### Target minimum direct gap in crystals that contain antimony

The question is which of 12 crystals that contain antimony reaches a minimum direct gap of 1.342 eV, with a tolerance of 0.040 eV. Candidates are calculated individually with HSE06@PBE in GPAW. Geometries come from a prior relaxation with rev-vdW-DF2. Each candidate's mean atomic mass is known beforehand and is given in the table below.

| candidate | structure | mean atomic mass (u) |
|---|---|---|
| Ge2BiSbTe5 | P3m1 | 123.78 |
| Ge2BiSbS5 | P3m1 | 70.70 |
| Ge2SbSe2I3 | Cmcm | 100.71 |
| Ge2SbS2I3 | Cmcm | 88.98 |
| GeBi2Sb2S7 | P3m1 | 79.88 |
| Ge2BiSbSe5 | P3m1 | 96.76 |
| B6SbN5 | R32 | 21.39 |
| GeBiSbTe4 | P2_1/m | 130.54 |
| Ge2Sb2S5 | P-3m1 | 61.01 |
| Sn2SbS2Br3 | Cmc2_1 | 82.88 |
| LiSbO2 | P4mm | 40.17 |
| YGeSb3Te7 | P3m1 | 118.33 |

The candidates are crystals that contain antimony. For such crystals that contain antimony, earlier results link a higher mean atomic mass with a smaller minimum direct gap in most cases. The choice relies on this link.

The search starts with B6SbN5, which gives 1.593 eV. The value exceeds the target, so the search moves to a higher mean atomic mass. LiSbO2, at 40.17 u, gives 2.132 eV. For LiSbO2, the result departs from the rule of thumb and moves away from the target. Factors besides mean atomic mass play a role here. The search proceeds. To bring the value down, Ge2SbS2I3 is calculated next, with a higher mean atomic mass of 88.98 u. It yields 1.361 eV. The result matches the target of 1.342 eV within the tolerance, so this crystal is the one sought.